The question here is which of 8 films with (001) faces reaches an ionisation energy of 3.88 eV, within 0.10 eV. Candidates are calculated one after the other with LDA, using CP2K. The crystal structures had been relaxed with PBEsol before these calculations were made. Earlier calculations give the band gap for every candidate, as shown in the following table.

| candidate | crystal structure | film | band gap (eV) |
|---|---|---|---|
| SiGeN2O(001) | P2_1 | 9.6 Å | 2.7 |
| RbCl(001) | rock salt | 19.6 Å | 4.5 |
| SiGe(001) | C2/m | 20.1 Å, H-capped | 0.8 |
| K2MnF4(001) | I4/mmm | 19.7 Å | 1.0 |
| Sc2AlN3(001) | I4/mmm | 6.5 Å | 0.6 |
| Sc2GaN3(001) | I4/mmm | 13.2 Å | 0.2 |
| Na3PS4(001) | I-43m | 17.3 Å | 2.1 |
| Al2Ga2SiO8(001) | C2/m | 7.4 Å | 1.6 |

Earlier results for films with (001) faces show that those with a larger band gap mostly have a higher ionisation energy. This guides the choice of candidates. The search begins with RbCl(001), which gives 6.22 eV. That is above the target. The next candidate therefore has a smaller band gap: SiGeN2O(001), at 2.7 eV, which gives 6.82 eV. Against the rule of thumb, the result moved away from the target with SiGeN2O(001). The band gap does not account for everything, so the search goes on. To bring the result down, the search picks a crystal with a smaller band gap: Sc2GaN3(001) (0.2 eV). It gives 3.87 eV. It matches the target of 3.88 eV, so the search ends here.